Among 16 crystals of space group Cm that contain selenium, one with a formation energy of -0.77 eV/atom (tolerance 0.02 eV/atom) is sought. Candidates are calculated one after the other with PBE in CP2K. The mean atomic mass of each candidate is already known and is listed in the following table.

| candidate | mean atomic mass (u) |
|---|---|
| MgZnSe2 | 61.9 |
| TaBiSe4 | 117.6 |
| VGaSb4Se10 | 87.3 |
| In4Se2SI | 97.0 |
| Sb4Te5Se | 120.4 |
| Zn2Cd3Te2Se2S | 91.3 |
| Ir3Te5Se | 143.7 |
| MgSn2Pb2Te2Se3 | 116.8 |
| Cd5Te2Se2S | 100.7 |
| Sn2Sb2Se5 | 97.3 |
| Zn2Hg3Se2S3 | 98.7 |
| VBiSe4 | 96.0 |
| GeSnTeSe | 99.5 |
| NbBiSe4 | 103.0 |
| Hg4Te3Se | 158.0 |
| ScAlGaInSe6 | 73.0 |

In earlier results for crystals of space group Cm that contain selenium, crystals with a higher mean atomic mass were mostly found to have a higher formation energy. This is taken into account when selecting the next candidate.

1. Starting with GeSnTeSe, we obtain a formation energy of -0.25 eV/atom.
2. That is above the target, so we choose MgZnSe2, whose mean atomic mass of 61.9 u is lower. It gives -0.94 eV/atom.
3. From a linear estimate through the last two results, the target lies near a mean atomic mass of 71.2 u. The closest remaining candidate is ScAlGaInSe6, at 73.0 u, which gives -0.78 eV/atom.

It matches the target of -0.77 eV/atom within the tolerance, and the search stops after three runs.